We look for a crystal with a density of 8.059 g/cm³, give or take 0.200 g/cm³, among 14 crystals of space group Pmma. The density is computed for one candidate after another, with SevenNet-l3i5 in SevenNet.

We already have the mean atomic mass for all candidates, as listed below.

| candidate | mean atomic mass (u) |
|---|---|
| LaHfNO2 | 72.7 |
| TiSiO4 | 23.3 |
| NbRh | 97.9 |
| LaScAl4 | 48.6 |
| HfPdSi2 | 85.3 |
| TaMo3 | 117.2 |
| Sr2SiGeO6 | 37.2 |
| InCu3O2 | 56.2 |
| HfNiSi2 | 73.3 |
| LaTiNO2 | 46.6 |
| TiPd | 77.1 |
| LaZrNO2 | 55.2 |
| NbCd | 102.7 |
| VWO5 | 45.0 |

Past results for crystals of space group Pmma point the way: a higher mean atomic mass has mostly come with a higher density, and the choice follows from that.

Our first calculation is for InCu3O2 and gives 6.117 g/cm³.

That is too low, so a crystal with a higher mean atomic mass is next: TiPd, whose mean atomic mass is 77.1 u. It gives 8.106 g/cm³.

So this is the one, and no further candidates need checking.